Determination of the share of B replaced by Ga at which BN (zinc blende) attains a prescribed lattice parameter a

The following question is considered: at which share of B replaced by Ga is a lattice parameter a of 4.523 Å obtained for BN (zinc blende), within 0.040 Å? It is answered by calculations with PET-OMAD-S in UPET. The settings open to calculation are restricted to 0, 25, 75 and 100 %.

At 0 %, the first run yields 3.605 Å. The first run was made at the outermost setting available, and the value it gave lies below the target. Only settings on one side therefore remain, and the next run is made at 75 %, which gives 4.276 Å. Although the value moved towards the target, it did not reach it. The setting is therefore taken further, to 100 %, which gives 4.499 Å. The deviation from the target of 4.523 Å is within the tolerance, so the search stops here, after three runs in all.